At what share of Te replaced by Se does MgCdTe2 (I-42d) have a density of 4.81 g/cm³, within 0.01 g/cm³? Calculations with PBEsol in VASP answer this. The data cover the settings 0, 25, 50, 75 and 100 % and no others.

At 50 %, the starting point, the result is 4.70 g/cm³.
Since one run cannot show the direction, a second is made at 0 % after this low value. It returns 4.81 g/cm³.
Here the result is close enough to 4.81 g/cm³ to fall within the tolerance, which ends the search.